### Searching over the pressure for a wanted maximum atomic spin moment of SrZrFe2O6 (P4/mmm)

At which pressure does the maximum atomic spin moment of SrZrFe2O6 (P4/mmm) reach 1.776 μB, within 0.030 μB? We answer this with calculations using PBEsol in VASP. The runs are limited to 0, 4, 8, 12 and 16 GPa.

The first setting tried is 0 GPa. It yields 1.916 μB. The first run sits at one end of the available settings. Its value is too high. Settings on one side remain to be tried. Next comes 4 GPa, with a result of 1.779 μB. This result matches 1.776 μB within the tolerance. So the search is complete.